We searched 11 single layers for a work function of 4.608 eV (tolerance 0.050 eV), calculating one candidate after another with optB86b-vdW in VASP 6.6.1.

For each candidate, the mean nearest-neighbour distance from earlier calculations is as follows:

| candidate | mean nearest-neighbour distance (Å) |
|---|---|
| MoSnSe2S2 | 2.4956 |
| HfTeSe | 2.7404 |
| WSe2 | 2.5436 |
| TiSnSe3S | 2.5435 |
| VMoS4 | 2.3611 |
| ReSnSe2S2 | 2.4769 |
| WSnSe2S2 | 2.4931 |
| TaTe2 | 2.7989 |
| Si | 2.2498 |
| GeSe2 | 2.5864 |
| WTe2 | 2.7331 |

Earlier results for single layers suggest that the work function is mostly smaller where the mean nearest-neighbour distance is larger, and the search uses this as a guide.

We began with TiSnSe3S, which gives 5.833 eV. Above the target, hence a larger mean nearest-neighbour distance: TaTe2, with 2.7989 Å, gives 4.582 eV. So this is the one, and the search is complete after two runs.